## Searching crystals of two elements for a given minimum direct gap

We have 12 crystals of two elements, and we want the one whose minimum direct gap comes to 3.38 eV, give or take 0.20 eV. Each candidate gets its own PBEsol+D3 calculation in GPAW.

We don't have to calculate the mean atomic mass. It is already known for all candidates:

\begin{tabular}{lrr}
\hline
candidate & structure & mean atomic mass (u) \\
\hline
Lu2O3 & P-3m1 & 80 \\
SiSe2 & CdI2 type & 62 \\
ZnTe & zinc blende & 96 \\
AlCl3 & C2/m & 33 \\
ZnS & wurtzite & 49 \\
ZnO & zinc blende & 41 \\
SnSe2 & CdI2 type & 92 \\
Au2O3 & Fdd2 & 88 \\
MgO & rock salt & 20 \\
ZnCl2 & Pnnm & 45 \\
CaCl2 & Pnnm & 37 \\
InN & rock salt & 64 \\
\hline
\end{tabular}

Earlier results for crystals of two elements show that those with a higher mean atomic mass mostly have a smaller minimum direct gap, and we use this to guide the choice.

We start with SiSe2, and its minimum direct gap comes out as 1.10 eV. With the value below the target, CaCl2 is tried next for its lower mean atomic mass of 37 u. The result is 5.36 eV. A straight line through the two latest results crosses the target at a mean atomic mass of about 49 u. So we pick ZnS, with 49 u, and get 2.28 eV. From the last two results, a straight line says we need a mean atomic mass of roughly 45 u. Among the remaining crystals, ZnCl2 is nearest with 45 u. Its result is 3.29 eV. That matches the target of 3.38 eV, and we can stop after four runs.